At which biaxial strain in the (10-10) plane does the density of SiGe2Sn (R3m) reach 4.88 g/cm³, within 0.01 g/cm³? We answer this with PBEsol calculations in GPAW 26.7.0. Runs can be performed at -1, 0, +1 and +2 %, but not at any intermediate setting.

We start at -1 %, which gives 4.95 g/cm³.
So far the value is too high. We know that stretching a crystal usually lowers its density, so the search continues with 0 % and obtains 4.88 g/cm³.
This matches the target of 4.88 g/cm³ within the tolerance, so the search ends.